Searching crystals of the Cu3Au type for the desired volume per atom

This section follows a search through 10 crystals of the Cu3Au type for a volume per atom of 8.3 Å³, with a tolerance of 0.6 Å³, where each candidate was calculated in turn with PBE+D4 in VASP 6.6.1. Each candidate's mean atomic mass, available before the search, appears in the table below.

```
candidate  mean atomic mass (u)
AlC3                         16
AlNi3                        51
In3Se                       106
TiPt3                       158
ScAl3                        31
ScGa3                        64
Tl3Cu                       169
W3Bi                        190
Ni3Si                        51
GdIn3                       125
```

For crystals of the Cu3Au type, previous results indicate that the volume per atom is mostly larger when the mean atomic mass is higher, and the search made use of this.

1. The first candidate is ScAl3, whose volume per atom comes out as 16.7 Å³.
2. To bring the value down, the search moves to a lower mean atomic mass and takes AlC3 (16 u), which gives 8.5 Å³.

That matches 8.3 Å³ within the tolerance, so this crystal is the one being looked for.